Which share of Si replaced by Ge gives HfTiMo2Si4 (Pmm2) a lattice parameter a of 3.058 Å? A result within 0.001 Å counts as a hit. Runs are made with PBE in Quantum ESPRESSO. The runs are limited to 0, 6.25, 12.5 and 25 %.

At 0 %, the first run gives 3.029 Å.
The first run was made at an extreme setting. Its result was too low. That leaves only the settings on one side. The next choice is 12.5 %, which gives 3.047 Å.
A straight line through the last two runs reaches the target at about 20.1 %. The nearest available setting is 25 %. It gives 3.058 Å.
This result matches 3.058 Å within the tolerance. So the search is complete.

The following table summarizes each run from the steps above. Rows appear in the order of the calculations.

| share replaced (%) | a (Å) |
|---|---|
| 0 | 3.029 |
| 12.5 | 3.047 |
| 25 | 3.058 |